This search looks for a crystal with an effective electron mass of 0.498 mₑ, within 0.020 mₑ, among 9 crystals of space group R3m that contain carbon. Each candidate is calculated separately with PBE as implemented in Quantum ESPRESSO. Values of band gap for the candidates, as obtained in earlier calculations, are collected below.

\begin{tabular}{lr}
\hline
candidate & band gap (eV) \\
\hline
Si3SnC4 & 0.58 \\
NaCNO & 4.44 \\
HfSi6C7 & 1.06 \\
ZrSiC2 & 1.02 \\
Si7GeC8 & 1.68 \\
TiSiC2 & 1.28 \\
LiCNO & 4.82 \\
Al2CS & 0.91 \\
Si6SnC7 & 0.73 \\
\hline
\end{tabular}

Earlier results for crystals of space group R3m that contain carbon show that those with a larger band gap mostly have a larger effective electron mass. This guides the choice of candidates.

Si6SnC7 is calculated first. Its effective electron mass is 0.431 mₑ.

The result is too low. The next candidate therefore has a larger band gap: HfSi6C7, at 1.06 eV, which gives 1.195 mₑ.

The last two results, taken on a straight line, reach the target at a band gap of approximately 0.76 eV. The candidate closest to this value is Al2CS (0.91 eV), for which the result is 0.332 mₑ.

As the result lies below the target, ZrSiC2 is chosen next for its larger band gap of 1.02 eV. It yields 0.485 mₑ.

The target of 0.498 mₑ is met by ZrSiC2, which gives 0.485 mₑ.